# Tuning the volume per atom of MgAl2O4 (spinel) through the biaxial strain in the (001) plane

Aim: find the biaxial strain in the (001) plane at which MgAl2O4 (spinel) has a volume per atom of 9.412 Å³, within 0.006 Å³, using PBEsol+D3 in SIESTA 5.4.2. Runs are possible only at -1.5, -1, -0.5 and 0 %.

The search starts at 0 %, which gives 9.535 Å³. Stretching a crystal usually gives it more volume. With the current value too high, the next setting is -1 %, which yields 9.455 Å³. A straight line through the two latest runs hits the target at about -1.54 %. At -1.5 %, the nearest available setting, the result is 9.414 Å³. That meets the target: at -1.5 %, the result is 9.414 Å³, after three runs.